**Finding a crystal with a chosen volume per atom among crystals that contain lutetium**

We search 13 crystals that contain lutetium for a volume per atom of 12.205 Å³, allowing 0.600 Å³ either way. One candidate at a time, the volume per atom is calculated with rSCAN in GPAW. The following table gives the known mean atomic mass for every candidate.

```
candidate     structure  mean atomic mass (u)
LuNiBi     half-Heusler                147.55
LuF3          ReO3 type                 57.99
LuGaO3         P6_3/mmc                 58.54
LuAl2GaO6            Cm                 39.47
LuYN2             P-3m1                 72.97
LuHgSn     half-Heusler                164.76
LuTaO4            P-4m2                 69.99
Lu2SeO2           P-3m1                 92.18
LuAl3        Cu3Au type                 63.98
LuS           rock salt                103.52
LuYSi2O7             C2                 39.28
LuBi          rock salt                191.97
LuRu          CsCl type                138.02
```

For crystals that contain lutetium, earlier results point to a simple trend: the mean atomic mass and the volume per atom tend to rise together, so a higher mean atomic mass mostly means a larger volume per atom. That trend guides our choice.

1. We begin with Lu2SeO2, which gives 16.204 Å³.
2. That is too high, so next we take a crystal with a lower mean atomic mass: LuF3, whose mean atomic mass is 57.99 u. It gives 19.459 Å³.
3. Here the rule of thumb did not hold, since LuF3 moved the result away from the target. The mean atomic mass is only part of the picture, and the search continues. We are too high, which points to a crystal with a lower mean atomic mass. With 39.28 u, LuYSi2O7 fits, and it gives 12.790 Å³.

This is the crystal that meets the target, found after three runs.